The pressure at which Nb6P5C (P2/m) reaches a target density

At which pressure does the density of Nb6P5C (P2/m) come to 6.512 g/cm³? We accept results within 0.020 g/cm³. The calculations use CHGNet 0.3.0 in the chgnet package. Only the following settings are possible for the runs: 0, 3, 6 and 9 GPa.

At 0 GPa, the first run gives 6.372 g/cm³.

It is known that pressure raises the density. The current value is too low, so the next setting was 3 GPa. This run gave 6.525 g/cm³.

This result is within the tolerance. The search took two runs in total.

Between the runs, interpolation gives about 2.75 GPa for exactly 6.512 g/cm³.